Calculations with PBE in Quantum ESPRESSO 7.5 were used to find at which share of Ge replaced by Si the volume per atom of Ge3N4 (P6_3/m) came to 11.966 Å³, within 0.100 Å³. The settings open to the runs were limited to 0, 33.3, 50, 83.3 and 100 %.

At 83.3 %, the first result was 10.965 Å³. The value was below the target. With only one run the direction was unknown, so a second run followed at 33.3 %, giving 11.992 Å³. That value was close enough to 11.966 Å³, and the search stopped there, having taken two runs.